Calculations with Quantum ESPRESSO at the WC level were used to find the biaxial strain in the (0001) plane for which the mean nearest-neighbour distance of Al2SbAs (P3m1) lies within 0.0010 Å of 2.5005 Å. I could run the calculations only at the following settings: -3, -2, -1 and 0 %.

The starting point was -1 %, where the value came out as 2.5178 Å. The last result was too high, and because stretching a crystal usually moves its atoms apart, the following run used -3 %. It returned 2.5009 Å. With this value inside the tolerance, I ended the search, having made two runs.